Goal: among 13 films that contain manganese, find one whose net spin moment per atom is 0.78 μB within 0.05 μB. Calculations use PBE in SIESTA, one crystal at a time. Here is the density of states near the Fermi level of each candidate, taken from earlier calculations.

```
candidate      crystal structure                    film  DOS within 0.2 eV of the Fermi level (states/eV per atom)
CsMn2P2(101)              I4/mmm                  11.1 Å                                                       0.54
MnAlInCu(110)               P4mm                   6.3 Å                                                       0.64
MnBiSb3(110)                   –  8 Å, Bi at the surface                                                       0.56
MnGaNi2(100)              I4/mmm                   7.6 Å                                                       0.70
MnFe2Co2(001)               C2/m                   9.1 Å                                                       0.95
CaMn2Pb2(100)             I4/mmm                   9.0 Å                                                       0.84
LaMnSi2(001)                Cmcm                   8.1 Å                                                       0.64
MnGa(110)                 P4/mmm                  11.5 Å                                                       0.62
MnCo2B3(100)                   –  8 Å, Mn at the surface                                                       0.50
MnCoSb(110)         half-Heusler                   4.1 Å                                                       0.92
MnCo2Ni(110)                Pmm2                   4.1 Å                                                       1.22
Mn3Ge(0001)             P6_3/mmc                   8.3 Å                                                       1.13
MnFeNi2(101)                   –  8 Å, Mn at the surface                                                       0.85
```

Earlier results for films that contain manganese show that a higher density of states near the Fermi level mostly goes with a larger net spin moment per atom. This guides the choice.

First candidate: MnFeNi2(101), with 1.92 μB.

Above target. MnCo2B3(100) has a lower density of states near the Fermi level, 0.50 states/eV per atom, and gives 0.55 μB.

A line through the last two points suggests a density of states near the Fermi level of roughly 0.56 states/eV per atom. Among those left, MnBiSb3(110) is closest at 0.56 states/eV per atom and gives 0.76 μB.

The result meets the target of 0.78 μB, so this is our crystal.